### Finding the pressure that gives GaB3AsN3 (Cm) the wanted lattice parameter c

The task here is to find the pressure at which GaB3AsN3 (Cm) has a lattice parameter c of 5.0846 Å, allowing 0.0005 Å either way. The calculations use rev-vdW-DF2 in Quantum ESPRESSO. The settings at which I am able to carry out runs are 0, 2, 3 and 4 GPa.

The first run, at 0 GPa, gives 5.0940 Å. My result is too high at this point. Since pressure usually shortens the lattice parameters, the next setting should be 2 GPa. It gives 5.0895 Å. A straight line through the last two runs reaches the target at about 4.2 GPa. The nearest setting available is 4 GPa, which gives 5.0845 Å. This result lies within the tolerance of the target value, so no further run is needed.